Which of 10 films with (11-20) faces has an ionisation energy of 6.06 eV, within 0.05 eV? We calculate the ionisation energy for one candidate at a time, with HSE03 in VASP 6.6.1. The crystal structures come from an earlier relaxation with r2SCAN.

We already know the band gap of every candidate from earlier calculations. Here they are.

| candidate | crystal structure | film | band gap (eV) |
|---|---|---|---|
| MgZnO2(11-20) | R3m | 6.5 Å | 3.272 |
| Al3GaInP5(11-20) | R3m | 5.9 Å | 1.041 |
| AlGaIn3P5(11-20) | R3m | 8.1 Å | 1.900 |
| SnPb4Te3S2(11-20) | R-3m | 8.8 Å | 1.396 |
| Cd2HgTeS2(11-20) | P3m1 | 4.3 Å | 2.483 |
| Ge4SnTe4Se(11-20) | R3m | 8.4 Å | 1.002 |
| CdHgSeS(11-20) | R3m | 4.2 Å | 2.200 |
| Al2In3As5(11-20) | R3m | 4.2 Å | 2.209 |
| Hg2TeSe(11-20) | R3m | 4.6 Å | 1.720 |
| SnPb4TeS4(11-20) | R3m | 4.2 Å | 1.747 |

Earlier data on films with (11-20) faces show a trend. Those with a larger band gap mostly also have a higher ionisation energy. We let this trend guide the search. Candidate one is Al3GaInP5(11-20). The calculation gives 5.88 eV. The result lies below the target. The next candidate needs a larger band gap. We take SnPb4Te3S2(11-20) (1.396 eV) and get 4.92 eV. Here the guide does not hold. SnPb4Te3S2(11-20) moves away from the target, so the band gap is not the whole story. We go on. We need a higher value, so we move to a larger band gap. MgZnO2(11-20) has 3.272 eV and gives 6.42 eV. We need a lower value, so we move to a smaller band gap. Cd2HgTeS2(11-20) has 2.483 eV and gives 6.01 eV. That matches the target of 6.06 eV, and we stop here after four runs.